A hunt through crystals that contain oxygen for a given effective hole mass

Among 14 crystals that contain oxygen, we seek one whose effective hole mass is 1.42 mₑ, within 0.10 mₑ. Calculations with r2SCAN+D4 in VASP check the candidates one at a time. These calculations start from structures that were already relaxed with r2SCAN. Past calculations have worked out the band gap for each of these crystals. The table below collects them.

```
candidate	structure	band gap (eV)
SrZnO2	Pnma	2.8
Ca5ZnO6	P-6m2	2.7
SrBeO2	Cmcm	4.1
SrHgO2	Pnma	0.8
SrCaC2O6	Pmc2_1	5.5
Mg5ZnO6	P-6m2	3.3
AlInCu2O4	P2/m	1.4
BaCu2O2	I4_1/amd	1.7
Al2SiO5	P-1	6.6
Ba2Bi2O5	P2_1/c	2.3
SrCu2O2	I4_1/amd	2.1
Mg3Zn2CdO6	P3m1	1.4
CaCu2O2	I4_1/amd	1.7
MgSO4	Cmcm	6.6
```

Earlier results for crystals that contain oxygen show a pattern. Those with a larger band gap mostly have a larger effective hole mass. This guides the choice of the next candidate. The first candidate is Ca5ZnO6. Its effective hole mass comes out at 3.54 mₑ. To bring the value down, we need a smaller band gap. SrHgO2 has 0.8 eV and gives 0.70 mₑ. Too low. SrCu2O2 has a larger band gap, namely 2.1 eV, so it comes next. It gives 0.78 mₑ. That is too low. So the next crystal should have a larger band gap. We pick Ba2Bi2O5, with 2.3 eV. It gives 1.46 mₑ. That matches the target of 1.42 mₑ. The search ends here, after four runs.